For Ba2Hf2Te3Se3 (P-6m2), we search for the pressure that gives a change in volume per atom of -5.4 %, within 0.3 %. Each run uses PBE in CP2K 2026.2. We pick the answer from 1, 2, 3 and 4 GPa, because those are the only settings we can run.

Our first run uses 3 GPa and returns -7.6 %. Since the value is too low and one point gives no direction, we add a run at 4 GPa, which yields -9.5 %. The linear estimate from the last two runs points to about 1.8 GPa, so we run the nearest setting, 2 GPa, and get -5.4 %. With this result inside the tolerance, the search is complete.

All runs from this page appear in the following table in the order in which they were made.

```
pressure (GPa)  change in volume (%)
3                               -7.6
4                               -9.5
2                               -5.4
```